### Crystals of three elements: a search on band gap

We look for a crystal among 12 crystals of three elements with a band gap of 3.1 eV. A deviation of up to 0.1 eV is accepted. Each candidate is calculated separately with Quantum ESPRESSO 7.5 at the revPBE level. All calculations start from structures relaxed with r2SCAN. Known values of mean atomic mass for the candidates:

```
candidate,mean atomic mass (u)
SnSiO4 (F-43m),35
Al3Ga5N8 (P3m1),34
YNbO4 (P-4m2),41
RuW3Mo2 (Amm2),141
Al3Sb2N (P3m1),56
Al3As2N (P3m1),41
Hf3AlN (Cmcm),115
ZrSiO4 (F-43m),31
KYS2 (R-3m),48
ScNbO4 (P-4m2),34
Ru2W3Mo (Amm2),142
HfP2S6 (Fdd2),48
```

We pick candidates using earlier results for crystals of three elements. In that group, a higher mean atomic mass mostly means a smaller band gap.

For Hf3AlN, the first candidate, we get 0.0 eV. Below target. The next choice is SnSiO4, with a lower mean atomic mass of 35 u. Its result is 3.1 eV. The result is close enough to the target. So this crystal is the one we wanted.